Locating the biaxial strain in the (010) plane that gives ZrHfO4 (C2/m) a chosen volume per atom

The aim is to find the biaxial strain in the (010) plane at which the volume per atom of ZrHfO4 (C2/m) reaches 10.97 Å³, to within 0.01 Å³. Calculations with PBE in GPAW are used for this. Only the following settings can be calculated: -1, -0.5, 0, +0.5 and +1 %.

Starting at -1 % gives 10.93 Å³.

The value so far is too low. Since stretching a crystal usually gives it more volume, the next setting is -0.5 %, which gives 10.99 Å³.

The search ends without a match. The target of 10.97 Å³ falls between the results for neighbouring settings -1 % and -0.5 %, yet both miss the tolerance. -0.5 % comes closest, with 10.99 Å³, and linear interpolation puts the target near -0.67 %.